I looked for the biaxial strain in the (010) plane that brings the volume per atom of Zr2HfTiO8 (Cm) to 13.45 Å³, within 0.02 Å³, using PBEsol in GPAW 26.7.0 and trying one setting after another. Runs are possible only at -0.75, 0, +0.75 and +1.5 %, so that is the set of settings to choose from.

I started at 0 % and got 13.40 Å³.

The value so far was too low, and since stretching a crystal usually gives it more volume, the next setting had to lie on the side that corrects this. I chose +0.75 %, which gave 13.52 Å³. The search ended without a match. The target of 13.45 Å³ lies between the results for the neighbouring settings 0 % and +0.75 %, but neither comes within the tolerance. 0 % is the closer one, giving 13.40 Å³. Interpolating linearly between the two, the target would be reached at about +0.31 %.